# Finding the biaxial strain in the (10-10) plane that gives AlIn3O6 (R3) the wanted minimum direct gap

We want the biaxial strain in the (10-10) plane that brings the minimum direct gap of AlIn3O6 (R3) to 1.740 eV, allowing 0.007 eV either way. Calculations with PBE in GPAW 26.7.0 settle this. We can only run the calculation at -3, -2, -1 and 0 %.

At 0 %, the first run gives 1.685 eV. A first run at the outermost setting gave a value that was too low. The only way to go from there is toward the other end, so we tried -2 % next and got 1.784 eV. Drawing a straight line through the last two results puts the target at about -1.1 %. We run at -1 %, the closest setting available, and get 1.739 eV. That is within the tolerance, so the search stops here.